To find an effective electron mass of 0.7 mₑ, within 0.1 mₑ, among 10 crystals of four elements, we calculate the effective electron mass of single candidates in turn, with LDA in VASP. Before these calculations, the structures were relaxed with a different method, r2SCAN. Earlier calculations give the following values of band gap for the candidates.

| candidate | band gap (eV) |
|---|---|
| HfZn2SiO6 (R3) | 3.44 |
| ZnAlAsS (R3m) | 1.11 |
| Ba2SrTi3O9 (Pm) | 1.93 |
| Zn5TeSe3S (Imm2) | 0.87 |
| KScZr2O6 (Amm2) | 3.31 |
| CaGaAsO (P6_3mc) | 1.50 |
| Cu2B2SeS3 (C2) | 1.50 |
| KLiTa2O6 (R3m) | 1.97 |
| AlGaIn4N6 (Cm) | 0.65 |
| Th2SiGeO8 (I-4m2) | 4.35 |

Earlier results for crystals of four elements show that those with a larger band gap mostly have a larger effective electron mass. We use this to guide the choice. The first candidate is Cu2B2SeS3, and its effective electron mass comes out as 0.4 mₑ. Too low, then, and so the next candidate should have a larger band gap. We take KLiTa2O6 (1.97 eV) and find 1.3 mₑ. The value lies above the target. Moving to a smaller band gap, we calculate Ba2SrTi3O9, whose band gap is 1.93 eV, and get 0.7 mₑ. This value is within the tolerance, so this crystal is the one we wanted.